The goal is a minimum direct gap of 1.90 eV for CsGeCl3 (R3m), within 0.01 eV. We look for the biaxial strain in the (0001) plane that gives it. The runs use WC in PySCF 2.15.1. The structures were relaxed beforehand. That was done with PBE. Nothing between the listed points is computed. The available settings are -1.5, -0.75, 0, +0.75 and +1.5 %.

The first run is at 0 %. It gives 1.99 eV. The value is above the target. We do not yet know the direction, so the next run is at +0.75 %. That gives 2.05 eV. Wrong direction. The next run is at -1.5 %, on the other side. The result is 1.90 eV. This is close enough to 1.90 eV. We are done, after three runs.